We want to find the strain along [010] under uniaxial stress at which the minimum optical phonon frequency of NbW (Cmmm) reaches 163.3 cm⁻¹, within 0.5 cm⁻¹. We answer this with calculations using PBEsol in the unnamed code. Only the following settings are possible for the runs: -1.5, -0.75, 0, +0.75 and +1.5 %.

The first run is at 0 %. It gives 168.5 cm⁻¹.
The result is too high. One run is not enough to show the direction. So we also run at +0.75 %, which gives 171.0 cm⁻¹.
From the last two runs, a straight line puts the target near -1.56 %. We use -1.5 %, which is nearest. This gives 163.1 cm⁻¹.
That is close enough to the target of 163.3 cm⁻¹. The search stops here.